For K4AgAuBi2 (C2/m), we ask which biaxial strain in the (100) plane gives a minimum direct gap of 1.427 eV, with a tolerance of 0.004 eV, and answer it with r2SCAN runs in VASP 6.6.1. Runs can be performed at -1, -0.5, 0, +0.5 and +1 %, but not at any intermediate setting.

Our first run is at 0 % and gives 1.447 eV.

This is too high, and one run does not show which way to go, so we try +1 %, which gives 1.404 eV.

By a linear estimate the target lies near +0.47 %. The nearest setting we can use is +0.5 %, which gives 1.425 eV.

The result falls within the tolerance, and no further runs are needed.